### A target formation energy among crystals that contain vanadium

The goal is to find, among 11 crystals that contain vanadium, a crystal whose formation energy is -1.3275 eV/atom to within 0.0900 eV/atom. The formation energy was computed with r2SCAN in GPAW 26.7.0, candidate by candidate. Known mean atomic mass for all candidates:

\begin{tabular}{lrr}
\hline
candidate & structure & mean atomic mass (u) \\
\hline
V2Se5 & I4/mmm & 70.96 \\
TaVS5 & I4mm & 56.03 \\
VCu3O4 & I-42m & 38.20 \\
TaNb4VC2N4 & Cm & 56.96 \\
Sr3V2O8 & R-3m & 37.90 \\
TiVN2 & P4/mmm & 31.71 \\
Ti4V2CN & P-3m1 & 39.92 \\
TiNb4VN6 & Pmm2 & 46.21 \\
Li6VBr7Cl & I4mm & 45.82 \\
VZnAsO6 & Cm & 31.92 \\
TaNb2VO10 & Cm & 41.26 \\
\hline
\end{tabular}

The earlier results for crystals that contain vanadium point to a trend: a higher mean atomic mass mostly goes along with a higher formation energy. That's what guides the choice here.

Starting with TaNb2VO10, the calculated formation energy is -2.7780 eV/atom.

Too low means going to a higher mean atomic mass. For TaNb4VC2N4 (mean atomic mass 56.96 u) the result is -0.9729 eV/atom.

The linear estimate from the last two results is a mean atomic mass of about 53.88 u. TaVS5 comes closest among those left, with 56.03 u, and gives -0.5424 eV/atom.

TaVS5 went in the opposite direction to what the mean atomic mass suggested, so the mean atomic mass is only a rough guide. Since the result is above the target, I picked a crystal with a lower mean atomic mass, Li6VBr7Cl with 45.82 u, and got -1.7810 eV/atom.

From the last two results, a linear estimate gives a mean atomic mass of about 49.56 u. Of the remaining crystals, TiNb4VN6 is nearest with 46.21 u. Its result is -1.2454 eV/atom.

This one meets the target of -1.3275 eV/atom, so the search ends here after five runs.